The question was at which shear strain between [110] and [001] the mean nearest-neighbour distance of BaTiO3 (cubic perovskite) comes to 2.129 Å, within 0.001 Å. We answered it with LDA calculations in VASP. Runs can be performed at 0, +1.8, +3.6 and +5.4 %, and at no other setting.

We started at 0 % and obtained 2.133 Å. Starting at the limit of the range, the first run gave too high a value. The remaining settings all lie on one side of it. Of these, +1.8 % comes next. Its run gives 2.129 Å. This lies within the tolerance of the target value. No further runs are needed.